Among 12 carbon interstitials, we calculate the defect formation energy of one candidate at a time with MACE-MPA-0 in MACE 0.3.16, looking for one within 0.20 eV of 0.87 eV. Previous calculations provide a starting point: the maximum shift of a host atom of each candidate, shown here.

| candidate | crystal structure | defect | max. shift of a host atom (Å) |
|---|---|---|---|
| TaWMoN3 | P3m1 | C interstitial, cell of 25 atoms | 0.6 |
| Ti | hcp | C interstitial, cell of 37 atoms | 0.1 |
| SnC | P6_3mc | C interstitial, cell of 37 atoms | 0.6 |
| Al4CuRu | I422 | C interstitial, cell of 25 atoms | 0.2 |
| Nb2CS | P6_3/mmc | C interstitial, cell of 33 atoms | 0.7 |
| Mg | fcc | C interstitial, cell of 28 atoms | 0.0 |
| CoNiB2 | Amm2 | C interstitial, cell of 25 atoms | 0.3 |
| TaSnS2 | P6_3/mmc | C interstitial, cell of 33 atoms | 1.2 |
| TiC | rock salt | C interstitial, cell of 33 atoms | 0.4 |
| MgCO3 | R-3c | C interstitial, cell of 31 atoms | 0.7 |
| Os | hcp | C interstitial, cell of 37 atoms | 0.1 |
| TiAl6W | P4/mmm | C interstitial, cell of 33 atoms | 0.2 |

The choice is guided by a pattern seen earlier in carbon interstitials. Those whose maximum shift of a host atom is larger mostly have a higher defect formation energy.

1. The search begins with the C interstitial in CoNiB2, giving 3.42 eV.
2. That is too high, so the next pick has a smaller maximum shift of a host atom: the C interstitial in Mg, at 0.0 Å. It gives 1.07 eV.

With this result, the search is over: this is the crystal we wanted, found after two runs.